The question addressed here is at which strain along a shortest lattice vector under uniaxial stress the electron affinity of Sb2S3 (single layer) comes to 4.214 eV within 0.010 eV. Calculations with r2SCAN in VASP 6.6.1 provide the answer. Calculations are available only at the settings -1.6, -0.8, 0, +0.8 and +1.6 %.

At 0 %, the initial run gives 4.080 eV. As the value falls short of the target and the direction of change is not yet known, a further run at -1.6 % is made. It yields 3.920 eV. A linear estimate from the last two results places the target near +1.34 %. The closest setting available, +1.6 %, yields 4.219 eV. With the result inside the tolerance, the search is complete after three runs.

The runs are summarized below in the sequence in which they were made.

```
strain (%)  electron affinity (eV)
0                            4.080
-1.6                         3.920
1.6                          4.219
```